### Target Young's modulus: a search among crystals of space group P4/mmm that contain lead

The task is to find a crystal with a Young's modulus of 51.85 GPa, within 8.00 GPa, among 9 crystals of space group P4/mmm that contain lead. Calculations run one by one with LDA in GPAW.

For each candidate, the mean nearest-neighbour distance is already known from earlier calculations. The values are:

```
candidate,mean nearest-neighbour distance (Å)
LaPd2Pb,3.01
Pb2SeS,2.97
CsPbBr2Cl,3.06
LaPdPb2,3.23
SnPb,3.38
Ba2ZrPbO6,2.24
Ca2ZrPbO6,2.20
Sr2ZrPbO6,2.21
TaPbNO2,2.16
```

The search relies on earlier results for crystals of space group P4/mmm that contain lead. In these, the Young's modulus is mostly lower where the mean nearest-neighbour distance is larger. Pb2SeS is calculated first. It gives 84.38 GPa. The result is above the target. CsPbBr2Cl has a larger mean nearest-neighbour distance (3.06 Å) and is tried next. It gives 26.40 GPa. The two latest results on a straight line point to a mean nearest-neighbour distance near 3.02 Å. Of the remaining crystals, LaPd2Pb is closest, with 3.01 Å. It gives 57.06 GPa. This is the crystal the search was for. The search ends.